### Finding a crystal with a given transverse speed of sound among crystals of space group R-3m that contain carbon

Among 13 crystals of space group R-3m that contain carbon, the one with a transverse speed of sound of 1.92 km/s is to be found, to within 0.20 km/s. The candidates are calculated one at a time in UPET 0.3.1 with PET-OMAD-S.

Earlier calculations have provided the volume per atom of all candidates. They are collected in the following table.

| candidate | volume per atom (Å³) |
|---|---|
| TiTaC2 | 10.4 |
| Sb4C3 | 18.5 |
| Al4C3 | 11.5 |
| Hf5Al2C3 | 15.5 |
| ZrHf4C5 | 12.3 |
| AlB12C2 | 7.7 |
| Nb5CN4 | 10.6 |
| Ta2VMoC4 | 10.2 |
| CaCN2 | 14.3 |
| GaB12C2 | 7.8 |
| TiB12C2 | 7.6 |
| In2TeC | 19.9 |
| Hf5CN4 | 11.5 |

In earlier results for crystals of space group R-3m that contain carbon, crystals with a larger volume per atom mostly showed a lower transverse speed of sound. Candidates are therefore picked with this trend in mind.

A value of 3.78 km/s is obtained for Ta2VMoC4, the first candidate. This result is too high, so a crystal with a larger volume per atom is chosen next: CaCN2, whose volume per atom is 14.3 Å³. It gives 2.62 km/s. A linear estimate from the last two results gives a volume per atom of about 16.8 Å³ for the target. Among those left, Hf5Al2C3 is nearest with 15.5 Å³. It gives 3.03 km/s. The rule of thumb does not hold for Hf5Al2C3: its result has moved away from the target. Other factors besides volume per atom must play a part, and the search is continued. A larger volume per atom should bring the value down, so Sb4C3 is chosen, with 18.5 Å³. Its result is 2.24 km/s. If a straight line is drawn through the last two results, the target is expected at a volume per atom of about 19.7 Å³. The closest candidate left is In2TeC (19.9 Å³), for which 1.95 km/s is obtained. With this crystal the target is reached, so no further candidates need to be calculated.